For LaRh3 (R-3m), the pressure is varied until the lattice parameter a equals 5.2716 Å within 0.0060 Å. All runs use PET-OMat-S in UPET 0.3.1. Runs can be performed at the following settings only: 0, 3, 6, 9 and 12 GPa.

At 12 GPa, the first result is 5.2279 Å.

The value so far is too low. Since pressure usually shortens the lattice parameters, 6 GPa was run next. It gave 5.2843 Å.

The target lies between the results at 6 GPa and 12 GPa. Next, 9 GPa is run, between the two, giving 5.2551 Å.

The search ends without a match. Between 6 GPa and 9 GPa, which are adjacent settings, the target of 5.2716 Å is crossed, but neither result is within the tolerance. Closest: 6 GPa, giving 5.2843 Å. By linear interpolation, the target would be reached at about 7.3 GPa.

The runs are collected in the following table, in the order in which they were carried out.

| pressure (GPa) | a (Å) |
|---|---|
| 12 | 5.2279 |
| 6 | 5.2843 |
| 9 | 5.2551 |